Matching a wanted defect formation energy within sulfur vacancies

There are 9 sulfur vacancies to choose from. We want a defect formation energy of 4.07 eV, with a tolerance of 0.10 eV. CP2K computes one candidate at a time with PBE+D3. Earlier calculations give the outward shift of the neighbours of each candidate. The table lists these values.

```
candidate  crystal structure                                                                 defect  mean outward shift of neighbours (Å)
Sn2TeS3                 P3m1                              S vacancy (site 1 of 3), cell of 23 atoms                                   0.0
Al4TeSe2S               P3m1                                            S vacancy, cell of 31 atoms                                  -0.1
La2SO2                 P-3m1                                            S vacancy, cell of 29 atoms                                   0.0
Sn4Se3S5                  Pm                              S vacancy (site 5 of 5), cell of 23 atoms                                   0.0
GeSeS                   P3m1                              S vacancy (site 2 of 2), cell of 23 atoms                                   0.1
Al2SeS                 P-6m2  S vacancy, +1.5% biaxial strain in the (0001) plane, cell of 31 atoms                                  -0.1
MgS                rock salt                                            S vacancy, cell of 31 atoms                                  -0.1
Sn4SeS7                   Pm                              S vacancy (site 6 of 7), cell of 23 atoms                                   0.0
SiSnSe2S2                 Pm                    S vacancy (next to 1 Si and 2 Sn), cell of 23 atoms                                   0.1
```

The choice rests on earlier results for sulfur vacancies. There, a larger outward shift of the neighbours mostly comes with a lower defect formation energy.

1. The first candidate is the S vacancy in Sn4Se3S5. Its defect formation energy comes out as 1.52 eV.
2. The value falls short of the target. We pick a smaller outward shift of the neighbours. The S vacancy in Al2SeS has -0.1 Å and yields 4.06 eV.

This crystal is the one we were looking for. The search ends.